Target: a volume per atom of 28.33 Å³ ± 0.05 Å³ for In4SbP3 (P-43m). The setting varied is biaxial strain in the (001) plane, and each run is an r2SCAN calculation in VASP. The available settings are limited to 0, +1.5, +3 and +4.5 %.

At 0 %, the starting point, the result is 27.94 Å³. The value so far is too low. Since stretching a crystal usually gives it more volume, the next run used +3 %, which gave 28.66 Å³.

On a straight-line estimate the target falls at about +1.6 %, so the next run is at the nearest setting, +1.5 %. It gives 28.31 Å³. As this is close enough to the target of 28.33 Å³, no further runs were needed.